The biaxial strain in the (0001) plane is varied until the calculated volume per atom of Zn2SeS (P3m1) comes within 0.050 Å³ of 22.185 Å³. All runs use PBE in VASP. Calculations can be carried out only at the following settings: -1, 0, +1 and +2 %.

At 0 %, the first run yields 21.885 Å³. At this stage the result was too low. It is known that stretching a crystal usually gives it more volume. Accordingly, the search moved to +2 %, where the calculated value was 22.507 Å³. A straight line through the last two runs reaches the target at about +1.0 %. The nearest available setting, +1 %, gives 22.191 Å³. As this is within the tolerance of the target value, no further runs were made. The search required three runs.